### Picking a crystal by its electron affinity among films with (110) faces

Which of these 11 films with (110) faces has an electron affinity of 1.142 eV, within 0.090 eV? We'll check them one by one, using r2SCAN in GPAW. The geometries here were relaxed with PBEsol first. These calculations used them as they were. Each candidate has a known band gap from earlier calculations. They are listed below.

| candidate | crystal structure | film | band gap (eV) |
|---|---|---|---|
| Ti3Sn3Se2S10(110) | – | 8 Å, Se at the surface | 0.79 |
| HfC(110) | zinc blende | 3.5 Å | 0.84 |
| Ga2BiSb(110) | – | 9 Å, Sb at the surface | 0.47 |
| ZnTe(110) | zinc blende | 17.2 Å | 2.19 |
| In2Tl3I5(110) | – | 15 Å, In at the surface | 1.21 |
| LuNbO4(110) | I4_1/amd | 10.1 Å | 4.22 |
| AlP(110) | zinc blende | 5.8 Å | 0.63 |
| Si3Ge(110) | Pmn2_1 | 10.4 Å, H-capped | 1.58 |
| RbBr(110) | rock salt | 4.8 Å | 4.86 |
| YInP2(110) | – | 8 Å, Y at the surface | 0.81 |
| HfSnS4(110) | – | 8 Å, S at the surface | 1.19 |

For films with (110) faces, a larger band gap mostly goes with a smaller electron affinity. That is what earlier results show. So it guides our choice.

The first run is YInP2(110), and it gives 3.766 eV. The value is too high, so we move to a larger band gap. We take LuNbO4(110) (4.22 eV) and get 3.526 eV. Too high. So next we want a larger band gap. That's RbBr(110), at 4.86 eV. It gives 1.126 eV. This crystal fits. The search ends here.